Which of 11 crystals that contain zinc has a density of 6.16 g/cm³, within 0.20 g/cm³? The density is calculated with PET-OMat-S in UPET 0.3.1, one candidate at a time. For all candidates, the mean atomic mass is known in advance:

| candidate | structure | mean atomic mass (u) |
|---|---|---|
| LiGd2ZnIn2 | P-6m2 | 103 |
| Mg4ZnCdO6 | P-3m1 | 31 |
| MgZnC2N4 | P2/m | 21 |
| ZnGa2In2CuO8 | Pm | 45 |
| Ba2ZnWO6 | Fm-3m | 62 |
| K4ZnP2 | R-3m | 41 |
| Zn2HgSeS2 | P3m1 | 79 |
| Mg3ZnS4 | Pm-3m | 33 |
| Mg2ZnTeSe2 | P-3m1 | 67 |
| ZnSb | Pbca | 94 |
| ZnCd4Te3S2 | R3m | 96 |

Earlier results hold a useful trend for crystals that contain zinc. Their densities mostly rise with their mean atomic masses, so a higher mean atomic mass points to a higher density, and this guides the choice.

The first candidate is Mg3ZnS4, with a density of 3.15 g/cm³.

Below the target: the next choice is Zn2HgSeS2, with a higher mean atomic mass of 79 u, giving 5.59 g/cm³.

A straight line through the last two points reaches the target at a mean atomic mass near 90 u. Closest among the rest is ZnSb, with 94 u, giving 6.15 g/cm³.

The match is within the tolerance, so the search over crystals is complete.